### Ga2AsP (P-4m2): finding the biaxial strain in the (100) plane for a given band gap

Find the biaxial strain in the (100) plane that brings the band gap of Ga2AsP (P-4m2) to 1.671 eV within 0.020 eV. Calculations use mBJ in VASP. Structural relaxation had been carried out beforehand with PBE. The available settings are -1, 0, +1 and +2 %. Runs cannot be performed anywhere else.

We start at 0 % and obtain 1.868 eV.

The result is too high. To find the direction a second run is needed: at -1 % it gives 1.919 eV.

Wrong direction. The next run is on the other side, at +2 %, and gives 1.495 eV.

A linear estimate from the last two runs puts the target near +0.8 %. We take the closest setting, +1 %, and obtain 1.681 eV.

This falls within the tolerance, which ends the search.

The runs described above are collected in the following table, in the order they were performed.

| strain (%) | band gap (eV) |
|---|---|
| 0 | 1.868 |
| -1 | 1.919 |
| 2 | 1.495 |
| 1 | 1.681 |